For Ca2N (R-3m), the goal is a Fermi velocity of 5.010 ×10⁵ m/s within 0.010 ×10⁵ m/s, and the biaxial strain in the (0001) plane that gives it is sought through revPBE calculations in SIESTA 5.4.2. The available settings were limited to -1.5, -0.75, 0, +0.75 and +1.5 %.

The first run, at -0.75 %, gives 4.957 ×10⁵ m/s.

This is too low, and one run does not show which way to go, so a second run is made at +0.75 %. It gives 4.845 ×10⁵ m/s.

Drawing a straight line through the last two results puts the target at about -1.46 %. Of the available settings, -1.5 % is nearest, and it gives 5.013 ×10⁵ m/s.

That result lies close enough to 5.010 ×10⁵ m/s, so no further run is needed.